For SiF4 (C2/c), the question is which biaxial strain in the (001) plane brings the exciton binding energy to 3.27 eV within 0.01 eV. Calculations with HSE06+BSE in VASP were used to find out. Prior to the calculations reported here, each structure was relaxed with HSE06+D3. It should be said that runs could only be carried out at -1, 0, +1 and +2 %, and no intermediate settings were considered.

At 0 %, the first calculation gives 3.30 eV. Since this is too high and a single run gives no direction, a second run followed at -1 %, giving 3.27 eV. As this falls within the tolerance, no further runs were needed.